Crystals of the WC type screened for a given lattice parameter c

This search looked among 11 crystals of the WC type for one with a lattice parameter c of 2.55 Å, within 0.07 Å, calculating one candidate after another with PBE in SIESTA.

For all candidates the mean atomic mass was known in advance:

| candidate | mean atomic mass (u) |
|---|---|
| SiC | 20.0 |
| LiAg | 57.4 |
| NiPd | 82.6 |
| CoPt | 127.0 |
| VN | 32.5 |
| MoP | 63.5 |
| ScN | 29.5 |
| NiMo | 77.3 |
| CrN | 33.0 |
| ZrTe | 109.4 |
| TaP | 106.0 |

Previous results for crystals of the WC type indicated that the lattice parameter c mostly rose with the mean atomic mass, those with a higher mean atomic mass having a larger lattice parameter c. The search followed this.

The first candidate was ScN, with a lattice parameter c of 2.83 Å. Too high, so the search moved to a lower mean atomic mass, choosing SiC at 20.0 u. It gave 2.58 Å. This was the crystal that was sought, and the search stopped after two runs.